This study searches 11 crystals of space group R3m that contain oxygen for a formation energy of -0.8270 eV/atom within 0.0500 eV/atom. Each candidate is evaluated in turn with rev-vdW-DF2 as implemented in VASP 6.6.1.

Previously computed values of the mean nearest-neighbour distance are collected for all candidates in the following table.

```
candidate,mean nearest-neighbour distance (Å)
NbPb3PO8,1.87
ZnGeO3,1.93
Bi2SO2,2.49
MgSn3O4,2.19
NiSO,2.05
MgGeO3,1.92
Bi2TeO2,2.57
AgPO3,1.69
MgSn7O8,2.18
MnBiO3,2.01
AlInO3,1.95
```

The choice of candidates is guided by the observation, from earlier results for crystals of space group R3m that contain oxygen, that a larger mean nearest-neighbour distance tends to coincide with a higher formation energy.

The initial calculation, for AlInO3, returns a formation energy of -2.4744 eV/atom.

Since the result lies below the target, the next candidate should have a larger mean nearest-neighbour distance. The choice is Bi2TeO2 (2.57 Å), giving -0.7530 eV/atom.

A straight line through the last two results places the target at a mean nearest-neighbour distance of about 2.54 Å. Of the remaining candidates, Bi2SO2 (2.49 Å) comes closest and gives -0.8973 eV/atom.

The search concludes without identifying a suitable crystal. The data gathered so far, together with the search criterion, place the required mean nearest-neighbour distance in the range 2.49 Å to 2.57 Å, yet no candidate still awaiting calculation lies in this range. The nearest value, -0.8973 eV/atom, belongs to Bi2SO2.